We seek the biaxial strain in the (0001) plane at which In4Sb2AsP (P3m1) has a density of 5.560 g/cm³, to within 0.010 g/cm³. The answer comes from r2SCAN calculations run in VASP 6.6.1. No settings other than -2.25, -1.5, -0.75 and 0 % can be run.

A first run at -2.25 % gives 5.583 g/cm³. Because stretching a crystal usually lowers its density, the search can respond to a value that is too high in a definite way. It continues with -0.75 %. That run gives 5.460 g/cm³. The target lies between the results at -2.25 % and -0.75 %. The next run is therefore at -1.5 %, between the two. It gives 5.521 g/cm³. The neighbouring settings -2.25 % and -1.5 % bracket the target of 5.560 g/cm³. Neither result lies within the tolerance. The closer of the two is -2.25 %, with 5.583 g/cm³. A straight line between the two results reaches the target at about -1.97 %.